This search went through 12 crystals that contain carbon to find one with a Young's modulus of 304.0 GPa, within 10.0 GPa, with the Young's modulus obtained for each candidate in turn from PET-MAD-S 1.6 calculations in UPET.

For each candidate, the formation energy was available from previous calculations. These values are listed here.

| candidate | structure | formation energy (eV/atom) |
|---|---|---|
| TiTa2NbC4 | C2/m | -0.836 |
| Zr2Nb3C2N3 | I4mm | -1.220 |
| ZrTa4W3C8 | R3m | -0.412 |
| Ta6NbC7 | R-3m | -0.729 |
| NbMoSi3C5 | Cm | 0.127 |
| Hf2TaC3 | P-3m1 | -1.016 |
| Ta3NbC4 | Pmmm | -0.728 |
| HfTa2Nb3C6 | Cm | -0.795 |
| Si22SnC | Amm2 | 0.084 |
| Li6SeC | P-6m2 | -0.312 |
| TaC | WC type | -0.287 |
| ScAl3C3 | P6_3/mmc | -0.532 |

We used a trend seen in earlier results for crystals that contain carbon: a higher formation energy mostly went with a lower Young's modulus.

The calculation for the first candidate, Zr2Nb3C2N3, gave 336.4 GPa. With the result too high, we chose Hf2TaC3, whose formation energy of -1.016 eV/atom was higher. Its calculation gave 396.2 GPa. With Hf2TaC3, the result moved away from the target although the rule of thumb suggested otherwise, so the formation energy was not the only factor at work. The search continued. Since the value was too high, the next candidate had a higher formation energy. This was Ta3NbC4, with a formation energy of -0.728 eV/atom, and it gave 343.6 GPa. A linear estimate from the last two results placed the target near a formation energy of -0.511 eV/atom. The closest remaining candidate was ScAl3C3 (-0.532 eV/atom), which gave 310.6 GPa. This crystal met the requirement, and no further candidates were checked.